**Biaxial strain in the (001) plane as a means to set the volume per atom of Ta2Mo2Te7Se (Pm)**

rVV10 calculations with the unnamed plane-wave code locate the biaxial strain in the (001) plane giving Ta2Mo2Te7Se (Pm) a volume per atom of 26.724 Å³ (tolerance 0.040 Å³). The accessible settings are restricted to 0, +0.75, +1.5 and +2.25 %.

The run at +1.5 % returns 26.989 Å³. The value is too high. Since stretching a crystal usually gives it more volume, the next setting is 0 %, which gives 26.526 Å³. The last two results, joined by a straight line, meet the target near +0.64 %. At +0.75 %, the closest available setting, the value is 26.740 Å³. With this result within tolerance, the search for 26.724 Å³ ends.